## Finding a crystal with a set mean nearest-neighbour distance among crystals of space group I4/mmm

Which of 13 crystals of space group I4/mmm has a mean nearest-neighbour distance of 2.6412 Å, within 0.0500 Å? The mean nearest-neighbour distance is calculated with rev-vdW-DF2 in CP2K 2026.2, one candidate at a time. The mean atomic mass of each candidate is already known:

\begin{tabular}{lr}
\hline
candidate & mean atomic mass (u) \\
\hline
MgN2 & 17.4 \\
NbW2 & 153.5 \\
HgBr & 140.2 \\
Nb2W & 123.2 \\
Pt2Si & 139.4 \\
SrPd2P2 & 72.5 \\
LuAl8Cu4 & 49.6 \\
ScCo2Si2 & 43.8 \\
NbAs2 & 80.9 \\
TaW2 & 182.9 \\
SrAg2Ge2 & 89.7 \\
WN & 98.9 \\
CaN2 & 22.7 \\
\hline
\end{tabular}

Past results for crystals of space group I4/mmm: where the mean atomic mass is higher, the mean nearest-neighbour distance is mostly larger too. Choosing candidates on that basis.

For WN, taken first, the calculated mean nearest-neighbour distance is 2.0825 Å.

Going to a higher mean atomic mass because the value is too low: TaW2, mean atomic mass 182.9 u, result 2.7560 Å.

The last two results, joined by a straight line, meet the target at a mean atomic mass of about 168.6 u. Of the remaining crystals, NbW2 (153.5 u) is closest. It gives 2.7617 Å.

This went the wrong way. NbW2 does not follow the rule, so there is more to it than the mean atomic mass. Search continues. Result above target. Next candidate Pt2Si, whose mean atomic mass of 139.4 u is lower. It gives 2.4849 Å.

From a linear estimate the target should lie at a mean atomic mass of about 147.4 u. The nearest candidate still untried is HgBr, at 140.2 u, which gives 2.6334 Å.

Match found: this is the crystal that was looked for. Search closed.